Candidates: 9 crystals of space group R-3m that contain nitrogen. The maximum zone-centre phonon frequency without LO shift of each is calculated in turn with PBEsol in SIESTA until one reaches 2094 cm⁻¹ within 60 cm⁻¹.

Bulk modulus for each candidate, from earlier calculations:

```
candidate  bulk modulus (GPa)
Sc2In3N5                  189
ScInN2                    191
NaN3                       28
MgGeN2                    185
YAlN2                     197
Y3Sc2N5                   181
Li4IN                      38
KN3                        19
Li4BrN                     41
```

For crystals of space group R-3m that contain nitrogen, earlier results show that those with a higher bulk modulus mostly have a lower maximum zone-centre phonon frequency without LO shift. The next candidate is chosen on this basis.

MgGeN2 is calculated first. Its maximum zone-centre phonon frequency without LO shift is 660 cm⁻¹. The result is below the target, so the next candidate has a lower bulk modulus: KN3, at 19 GPa. It gives 2085 cm⁻¹. This crystal is the one sought. The search is complete.